The task was to identify which of 10 crystals that contain hafnium has an effective hole mass of 1.58 mₑ within 0.07 mₑ. The effective hole mass was computed successively for individual candidates with HSE06 in VASP. The following table gives the band gap of the candidates, taken from earlier calculations.

```
candidate            band gap (eV)
HfCd4SiO8 (P2/m)             2.727
HfCd2Cu4SnS8 (Amm2)          1.695
La2MgHfO6 (R-3)              6.383
Hf2SiSnO8 (Immm)             3.817
Hf2SiGeO8 (I-4m2)            6.967
Zr2HfSiC4 (P3m1)             1.395
HfSiO4 (I4_1/amd)            7.240
HfZnN2 (R-3m)                2.627
HfO2 (P2_1/c)                5.649
Hf2CN4 (P-3m1)               3.513
```

Earlier results for crystals that contain hafnium show that those with a larger band gap mostly have a larger effective hole mass. This trend was used to guide the choice among the candidates.

The calculation for Hf2SiGeO8, taken first, gives 2.66 mₑ. The value lies above the target. The next candidate, Hf2SiSnO8, has a smaller band gap of 3.817 eV and gives 1.55 mₑ. The result for Hf2SiSnO8, 1.55 mₑ, lies within the tolerance, and the search ends after two runs.